Find, with SevenNet-l3i5 in SevenNet 0.13.0, the biaxial strain in the (0001) plane that gives Ca2SiCO6 (R32) a density of 2.655 g/cm³ within 0.004 g/cm³. The search is restricted to the settings -1.2, 0, +1.2 and +2.4 %.

The first run, at +1.2 %, gives 2.625 g/cm³.
Value too low. Since stretching a crystal usually lowers its density, next: 0 %, giving 2.653 g/cm³.
This lies within the tolerance. Done after two runs.